Calculations with VASP 6.6.1 at the PBEsol level are used to find the share of S replaced by Te at which PbS (rock salt) has a volume per atom of 33.3 Å³ ± 0.4 Å³. Runs exist for 0, 25, 50, 75 and 100 % only. Other settings are not covered.

The first run, at 50 %, gives 29.8 Å³. Too low. To find the direction, the next run is made at 100 %, giving 33.4 Å³. This is within the tolerance, and the search ends. Interpolation between runs places exactly 33.3 Å³ at about 98.6 %.